ZrTiS4 (I-4m2): finding the biaxial strain in the (110) plane that gives a target volume per atom

To find the biaxial strain in the (110) plane at which ZrTiS4 (I-4m2) has a volume per atom of 21.497 Å³, within 0.040 Å³, a series of PBEsol calculations was run in SIESTA. Only the settings -1, 0, +1 and +2 % were available for the runs.

The search begins at +1 %, with a result of 21.273 Å³. At this point the result is too low. It is known that stretching a crystal usually gives it more volume. This points the search toward +2 %, where the value is 21.524 Å³. Since this falls within the tolerance, the search is finished.